Searching crystals that contain titanium for a target transverse speed of sound

The task is to find which of 12 crystals that contain titanium has a transverse speed of sound of 5.38 km/s, to within 0.10 km/s. We work through the candidates one by one. The calculations use SevenNet-0 in SevenNet.

We already have the volume per atom for each candidate from earlier calculations. Here they are.

| candidate | volume per atom (Å³) |
|---|---|
| HfTi4N5 (Immm) | 10.08 |
| TiC (zinc blende) | 13.38 |
| KTiSn2O6 (Amm2) | 19.82 |
| HfTiCN (I-4m2) | 11.12 |
| Sr2TiN2F2 (I4/mmm) | 15.05 |
| Y2TiNiO6 (P2_1/c) | 11.49 |
| Hf2Ti2NbC4N (Imm2) | 11.30 |
| Ti4CN3 (C2/m) | 9.72 |
| TiSiC2 (P6_3mc) | 11.60 |
| HfTiIr6 (Fm-3m) | 15.12 |
| HfTiRuN3 (Imm2) | 10.93 |
| Ti2NiPtGe2 (P-4m2) | 16.61 |

Among crystals that contain titanium, a larger volume per atom mostly goes with a lower transverse speed of sound. This is known from earlier results. It guided my choice.

For HfTiRuN3, the first candidate, we get 2.40 km/s.

Since the result is too low, we look for a smaller volume per atom. Ti4CN3 has 9.72 Å³. Its result is 5.42 km/s.

This result is within the tolerance, so the search is over. This is the crystal we wanted.